## Searching crystals of space group R-3 for a target band gap

We search 16 crystals of space group R-3 for a band gap of 4.468 eV within 0.200 eV, computing one candidate at a time with PBE in CP2K. The following table shows, for each candidate, the mean nearest-neighbour distance that earlier calculations report.

| candidate | mean nearest-neighbour distance (Å) |
|---|---|
| La4Zr3O12 | 2.16 |
| InTlF6 | 2.13 |
| Tl6WO6 | 2.15 |
| ZnSiCl6 | 2.28 |
| LiNbO3 | 1.95 |
| LiTaF6 | 1.93 |
| NbBiH2O6 | 1.58 |
| YAlO3 | 1.99 |
| Na8HfO6 | 2.25 |
| In2O3 | 2.16 |
| Ge | 2.52 |
| La4Hf3O12 | 2.13 |
| Na2MgC2O6 | 1.57 |
| KNbO3 | 2.07 |
| NaNbO3 | 2.01 |
| TaPb2BiO6 | 2.16 |

Earlier results for crystals of space group R-3 show that a larger mean nearest-neighbour distance mostly goes with a smaller band gap. We use this to choose the next candidate.

For In2O3, the first candidate, you obtain 0.877 eV.

The result lies below the target. You move to a smaller mean nearest-neighbour distance and pick NbBiH2O6 (1.58 Å), which yields 0.726 eV.

The rule of thumb fails for NbBiH2O6, whose result lies further from the target. Other factors besides the mean nearest-neighbour distance matter, and the search continues. To raise the value, you take Na2MgC2O6, with a smaller mean nearest-neighbour distance (1.57 Å), and obtain 4.448 eV.

That matches the target of 4.468 eV, and the search ends after three runs.